Using r2SCAN in VASP 6.6.1, we calculate the work function of 16 films with (100) faces that contain germanium one after the other until one reaches 4.31 eV within 0.05 eV.

Earlier calculations give the mean nearest-neighbour distance of each candidate, as the following table lists.

\begin{tabular}{lrrr}
\hline
candidate & crystal structure & film & mean nearest-neighbour distance (Å) \\
\hline
Ru2SiGe(100) & P2\_1 & 9.5 Å & 2.4338 \\
Si3GeC2(100) & I-4m2 & 4.9 Å & 1.9476 \\
CoPtSiGe(100) & Pmn2\_1 & 8.7 Å & 2.3134 \\
PtIrGe2(100) & Pmn2\_1 & 7.4 Å & 2.4346 \\
PtIrSiGe(100) & Pmn2\_1 & 7.2 Å & 2.3730 \\
CaPd2Ge2(100) & I4/mmm & 8.5 Å & 2.5844 \\
SrPd2Ge2(100) & I4/mmm & 8.7 Å & 2.6220 \\
SrPtGe3(100) & I4mm & 4.5 Å & 2.6571 \\
NiPdSiGe(100) & Pmn2\_1 & 6.7 Å & 2.3150 \\
Ti2SiGe(100) & Pmn2\_1 & 7.3 Å & 2.4891 \\
Ti2Ag2SiGe(100) & Pmn2\_1 & 5.7 Å & 2.5364 \\
PdIrGe(100) & P4/nmm & 9.6 Å & 2.4401 \\
NiPtGe2(100) & Pmn2\_1 & 3.6 Å & 2.4619 \\
PtRuSiGe(100) & P2\_1 & 9.6 Å & 2.4787 \\
TiTaSi2Ge2(100) & C2 & 6.4 Å & 2.5648 \\
Ge2Sn3(100) & P4/mbm & 12.0 Å & 2.8860 \\
\hline
\end{tabular}

The choice of the next candidate follows a trend seen in earlier results for films with (100) faces that contain germanium: a larger mean nearest-neighbour distance mostly comes with a smaller work function. The first candidate is PdIrGe(100), and its work function comes out as 5.02 eV. Since the result exceeds the target, the next candidate has a larger mean nearest-neighbour distance. We take Ge2Sn3(100) (2.8860 Å) and find 4.22 eV. Since the result falls short of the target, the next candidate has a smaller mean nearest-neighbour distance. We take SrPtGe3(100) (2.6571 Å) and find 4.06 eV. The rule of thumb fails for SrPtGe3(100), whose result lies further from the target. The mean nearest-neighbour distance therefore does not determine everything, and we carry on. We are below the target and move to Ti2Ag2SiGe(100), whose mean nearest-neighbour distance of 2.5364 Å is smaller. This gives 4.34 eV. Here the result agrees with the target of 4.31 eV, which identifies this crystal as the one sought.